Goal: the biaxial strain in the (001) plane at which the minimum direct gap of AlSb (zinc blende) reaches 1.272 eV, within 0.020 eV. Calculations use PW91 in FLEUR. Relaxation of the structures preceded these runs and used r2SCAN. Calculations can be done for 0, +1, +2 and +3 % and for no other settings.

The first run is at 0 %. It gives 1.408 eV. Run one was at an extreme setting. The value was above the target. Only one direction is left to search. +2 % was tried next. Result: 1.122 eV. The last two points on a straight line give about +1.0 % for the target. The run goes to +1 %, the nearest option, and gives 1.264 eV. This lies within the tolerance. The search ends.

The table below gives every run described above, in order.

```
strain (%),minimum direct gap (eV)
0,1.408
2,1.122
1,1.264
```